# Dependence of the transverse strain of LuNi2 (cubic Laves) on strain along [001] under uniaxial stress

The question addressed here is at which strain along [001] under uniaxial stress the transverse strain of LuNi2 (cubic Laves) reaches -0.309 %, within 0.060 %. It is answered by PBE calculations in GPAW. The set of settings at which runs are possible is limited to -1.6, -0.8, +0.8 and +1.6 %.

At -0.8 %, the first calculation yields 0.292 %. The current value is too high. It is known that a crystal that is stretched in one direction usually shrinks across it. The search therefore moves to +1.6 %, which yields -0.547 %.

Linear estimation from the last two results places the target near +0.92 %. The closest setting available is +0.8 %, where the value is -0.279 %. The target, -0.309 %, is thus reached within the tolerance after three runs.